In this exercise we look among 9 crystals that contain gallium for one with a longitudinal speed of sound of 4.14 km/s, within 0.07 km/s. The longitudinal speed of sound is calculated for one candidate at a time with MACE-MPA-0 in MACE 0.3.16.

To guide the choice, the table below lists the mean atomic mass of each candidate, which is already known.

\begin{tabular}{lr}
\hline
candidate & mean atomic mass (u) \\
\hline
Al4GaInN6 (Cm) & 31 \\
Ga2SiS (I-42d) & 50 \\
Ga7As3P4 (R3m) & 60 \\
Ga3BAs4 (P-43m) & 65 \\
AlGaBi2 (Cm) & 129 \\
AlGa3In4N8 (P-4) & 50 \\
Al2Ga2GeSb2Te (C2) & 80 \\
GaIn4As2P3 (R3m) & 77 \\
AlGa3P2N2 (Cmm2) & 41 \\
\hline
\end{tabular}

Earlier results for crystals that contain gallium show that those with a higher mean atomic mass mostly have a lower longitudinal speed of sound, and we use this to guide the choice of candidates.

Our first choice is AlGa3P2N2. Its longitudinal speed of sound is 5.76 km/s.

Since we are above the target, the next candidate should have a higher mean atomic mass. We choose Al2Ga2GeSb2Te, whose mean atomic mass is 80 u, and get 4.19 km/s.

This crystal is therefore the one we were looking for, and the search ends here.